A crystal with a given change in volume per atom among platinum-doped crystals

The aim is to find, among 12 platinum-doped crystals, one with a change in volume per atom of -1.134 % ± 0.070 %. Candidates are calculated one by one with PBE in VASP. The distance to the site's neighbours of each candidate is known from earlier calculations:

```
candidate,crystal structure,defect,mean distance to neighbours (Å)
Al4CuIr,R-3m,"Pt-doped, cell of 24 atoms",2.568
Os,hcp,"Pt-doped, cell of 36 atoms",2.751
CaRh2,cubic Laves,"Pt-doped, cell of 24 atoms",2.701
NiCu,WC type,"Pt-doped, cell of 36 atoms",2.577
Al2NiCu,P4/mmm,"Pt-doped, cell of 32 atoms",2.768
Nb2MnCoSb2,R3m,"Pt-doped, cell of 24 atoms",2.715
Ta2Al5Ag,P4/mmm,"Pt-doped, cell of 32 atoms",2.962
HfPd2,I4/mmm,"Pt-doped, cell of 27 atoms",2.850
HfIr3,Cu3Au type,"Pt-doped, cell of 32 atoms",2.815
FeAuPd6,P4/mmm,"Pt-doped, cell of 32 atoms",2.805
Ti2Al3Ru3,P-4m2,"Pt-doped, cell of 32 atoms",2.808
MgAg,P4/mmm,"Pt-doped, +1.5% biaxial strain in the (001) plane, cell of 32 atoms",3.041
```

Earlier results for platinum-doped crystals show that those with a larger distance to the site's neighbours mostly have a smaller change in volume per atom. This guides the choice. Pt-doped Al4CuIr is calculated first. The change in volume per atom is 0.289 %. Too high. Next is Pt-doped FeAuPd6, whose distance to the site's neighbours is larger at 2.805 Å. The result is -0.451 %. Linear estimate: a distance to the site's neighbours of about 3.024 Å. Nearest candidate left: Pt-doped MgAg, with 3.041 Å. Result: -1.094 %. This crystal matches the target. No further candidates are needed.